Take 8 films that contain sodium. We look for a work function of 3.548 eV, with a tolerance of 0.100 eV. We calculate one crystal after another with PBEsol in VASP. First, the known values. Earlier calculations give each candidate's mean nearest-neighbour distance, as listed here.

```
candidate        crystal structure                     film  mean nearest-neighbour distance (Å)
NaNiO2(100)                   C2/m                   10.1 Å                                1.970
NaLaZn2Ag2(010)                 Cm                    9.3 Å                                2.744
Na3S2O4(010)                     –    8 Å, S at the surface                                1.759
NaSi2(001)                  P4_132                    4.8 Å                                2.556
CsRb3Na2(010)                    –  13 Å, Na at the surface                                4.457
Ba4NaMg7(10-10)                  –  11 Å, Na at the surface                                3.319
NaSn2(100)                    Fmmm                    9.3 Å                                3.088
NaLiAsPN4(100)                 I-4                    7.4 Å                                1.805
```

Here is a rule of thumb for films that contain sodium. When the mean nearest-neighbour distance is larger, the work function is mostly smaller. Earlier results support this, and we use it to choose. We start with Ba4NaMg7(10-10). The result is 2.450 eV. Below target. We go to NaSi2(001), with its smaller mean nearest-neighbour distance of 2.556 Å, and get 3.554 eV. That is close enough to the target. This crystal is the one, and it took two runs to find.